Search over pressure for the target lattice parameter c of Ru (hcp)

Objective: find the pressure at which the lattice parameter c of Ru (hcp) reaches 4.2495 Å, within 0.0010 Å. Method: WC calculations in Quantum ESPRESSO. The accessible settings are limited to 0, 2, 4 and 6 GPa.

Starting at 0 GPa, the calculation gives 4.2575 Å.

Status: too high. Because pressure usually shortens the lattice parameters, the search moves to 4 GPa, which yields 4.2428 Å.

The last two runs, joined by a straight line, give an estimate of about 2.2 GPa. The next run is at 2 GPa, the nearest setting available, and gives 4.2501 Å.

This is within tolerance of the target, and the search ends.